This section asks one question. What pressure gives Si4Ge4SnC (R3m) a volume per atom of 18.652 Å³, within 0.090 Å³? Runs with LDA in VASP settle it. We can compute results at 0, 3, 6 and 9 GPa, and at no other setting.

At 0 GPa, the first run yields 19.829 Å³. The value so far is too high. It is known that pressure lowers the volume per atom. The next run therefore used 3 GPa and gave 19.168 Å³. A linear estimate from the last two runs points to about 5.3 GPa. We run the closest setting, 6 GPa, and get 18.593 Å³. This matches the target within the tolerance, so the search ends after three runs.